### Which pressure puts the volume per atom of In3Ni2Cu3Pd4 (P3m1) where we want it

We want the pressure at which In3Ni2Cu3Pd4 (P3m1) has a volume per atom of 14.69 Å³, give or take 0.04 Å³. The runs below use r2SCAN in VASP. For this one, runs can be done at 0, 3, 6 and 9 GPa and nowhere in between.

I started at 3 GPa, which gives 14.42 Å³.

The value so far is too low. Since pressure lowers the volume per atom, the next setting to try is 0 GPa, and that gives 14.70 Å³. That meets the target within the tolerance, and the search ends here.